# Screening crystals that contain magnesium for a target elastic constant C11

Task: find which of 14 crystals that contain magnesium has an elastic constant C11 of 137 GPa, within 5 GPa. The elastic constant C11 is calculated for one candidate at a time, with SevenNet-0 in SevenNet.

From earlier calculations, the formation energy of every candidate is known. It is listed below.

| candidate | structure | formation energy (eV/atom) |
|---|---|---|
| MgGa2Se4 | I-4 | -0.798 |
| MgZn3Se4 | Pm-3m | -0.609 |
| Mg3SeO2 | P-3m1 | -1.941 |
| MgHg5Se3S3 | P3m1 | -0.364 |
| MgAu | CsCl type | -0.619 |
| MgO | wurtzite | -2.647 |
| Mg2CdAg | Heusler | -0.162 |
| Mg4TeSe3 | P3m1 | -1.148 |
| MgZnCd2O4 | P3m1 | -1.506 |
| MgZn2CdO4 | P3m1 | -1.628 |
| MgZn5Cd2S8 | P3m1 | -0.821 |
| Mg2HgSn2S5 | I4/mmm | -0.688 |
| MgCuO2 | P3m1 | -1.539 |
| MgTiB2O6 | R-3 | -2.721 |

Earlier results for crystals that contain magnesium show that a higher formation energy mostly goes with a lower elastic constant C11. This guides the choice. Run 1 is Mg2CdAg. The elastic constant C11 comes out at 49 GPa. Too low. We choose Mg4TeSe3, with a lower formation energy of -1.148 eV/atom. It gives 64 GPa. The result is below target. We move to a lower formation energy and pick MgZn2CdO4 (-1.628 eV/atom). Result: 157 GPa. A straight line through the last two results puts the target at a formation energy of about -1.525 eV/atom. Of those left, MgCuO2 comes nearest (-1.539 eV/atom). It gives 164 GPa. MgCuO2 breaks the rule of thumb. Its result is further from the target, so the formation energy alone is not enough. The search continues. Since the value exceeds the target, the next candidate has a higher formation energy. This is MgZnCd2O4 (-1.506 eV/atom), which yields 134 GPa. This is the crystal in question, and the search is done.